Among 16 crystals that contain nickel, we look for a c-axis Drude plasma energy of 5.773 eV, to within 0.100 eV, running PBEsol in the unnamed code for one candidate after another. Each candidate's Fermi velocity, known from earlier calculations, is shown in the table.

| candidate | mean Fermi velocity (×10⁵ m/s) |
|---|---|
| TiAl2Ni (P4/mmm) | 3.799 |
| TaNi3 (I4/mmm) | 4.372 |
| TiNi (P4/nmm) | 2.274 |
| NiAg3 (P-6m2) | 5.246 |
| NiAuPdSn (P3m1) | 4.703 |
| Ni3Sn (I4/mmm) | 3.951 |
| NbAlNiRu (P4mm) | 3.443 |
| TiAlNiAg (P4mm) | 3.555 |
| NiRu (P4/nmm) | 3.503 |
| Ni2Si (I4/mmm) | 6.417 |
| AlNiRu (P3m1) | 2.420 |
| TiAlNiRh (P4mm) | 3.030 |
| InNiAuSn (P3m1) | 7.635 |
| NiIrRu2 (P3m1) | 3.948 |
| NiCu2Ru (I4/mmm) | 1.885 |
| NiAuSnSb (P3m1) | 7.289 |

Among crystals that contain nickel, earlier results show that a higher Fermi velocity mostly goes with a higher c-axis Drude plasma energy, and the choice follows this.

The first candidate is TiAl2Ni, and its c-axis Drude plasma energy comes out as 4.433 eV. That is too low, so a crystal with a higher Fermi velocity is next: NiAg3, whose Fermi velocity is 5.246 ×10⁵ m/s. It gives 5.404 eV. Linear estimate: a Fermi velocity near 5.796 ×10⁵ m/s. The closest remaining candidate is Ni2Si at 6.417 ×10⁵ m/s, which yields 8.298 eV. Search closed without a match. Based on the results so far and the rule guiding the search, the wanted crystal should have a Fermi velocity between 5.246 ×10⁵ m/s and 6.417 ×10⁵ m/s, but no untried candidate falls in that range. The closest result was that of NiAg3, at 5.404 eV.